The aim is to find, among 11 germanium-doped crystals, one with a substitution energy of 1.056 eV within 0.100 eV. Candidates are calculated one by one using r2SCAN in VASP.

Values of distance to the site's neighbours from earlier calculations are available for all candidates:

| candidate | crystal structure | defect | mean distance to neighbours (Å) |
|---|---|---|---|
| RuSi | P2_13 | Ge-doped, cell of 32 atoms | 2.74 |
| CoSi | P2_13 | Ge-doped, cell of 32 atoms | 2.55 |
| Al4GaP5 | Imm2 | Ge-doped, cell of 30 atoms | 2.40 |
| InAlSb2 | P-4m2 | Ge-doped, cell of 32 atoms | 2.56 |
| Na3BiO4 | P2/c | Ge-doped, cell of 32 atoms | 1.94 |
| ScAl2 | cubic Laves | Ge-doped, cell of 24 atoms | 2.69 |
| YC2 | I4/mmm | Ge-doped, cell of 24 atoms | 1.81 |
| SrAuSi3 | I4mm | Ge-doped, cell of 25 atoms | 2.62 |
| GaInCu2O4 | P-3m1 | Ge-doped, cell of 32 atoms | 2.02 |
| Al2GaSb3 | I-4m2 | Ge-doped, cell of 30 atoms | 2.48 |
| TaVO5 | P4/nmm | Ge-doped, cell of 28 atoms | 1.74 |

In earlier results for germanium-doped crystals, crystals whose distance to the site's neighbours is larger mostly have a substitution energy that is lower. This trend steers the search.

We begin with Ge-doped InAlSb2, which gives 0.907 eV.

The result lies below the target. We therefore move to a smaller distance to the site's neighbours and try Ge-doped CoSi (2.55 Å), which gives 1.064 eV.

That matches the target within the tolerance, and the search stops.